Finding the biaxial strain in the (100) plane that gives Sr2SnO4 (I4/mmm) the wanted minimum direct gap

The goal is a minimum direct gap of 3.54 eV for Sr2SnO4 (I4/mmm), within 0.03 eV. We change the biaxial strain in the (100) plane and calculate the minimum direct gap with PBEsol, using GPAW. Pick the setting from this list: -2, -1, 0, +1 and +2 %. Other values cannot be run.

The first run is at +1 %. It gives 3.13 eV. Too low. With only one run, the direction is unknown. So we try -1 % next and get 3.41 eV. We draw a straight line through the last two results. It meets the target at about -1.9 %. We run at -2 %, the closest setting we have, and get 3.54 eV. We are close enough to 3.54 eV now, so we stop. In total we made three runs.